**How I found the biaxial strain in the (100) plane for a chosen in-plane stress in MgGeP2 (I-42d)**

I searched for the biaxial strain in the (100) plane at which the in-plane stress of MgGeP2 (I-42d) comes to 1.124 GPa, with a tolerance of 0.200 GPa, running r2SCAN in the unnamed plane-wave code. I can only run the calculations at -2, -1, +1 and +2 %, so the answer has to come from one of those settings.

First I tried +2 %. That gives 1.970 GPa.

So far the value is too high. We know that more stretching needs more tensile stress, so the next setting I tried was -1 %. It gave -1.078 GPa.

The straight line through the last two results hits the target around +1.2 %. The closest setting is +1 %, and that gives 1.016 GPa.

Since this is within the tolerance, I ended the search here.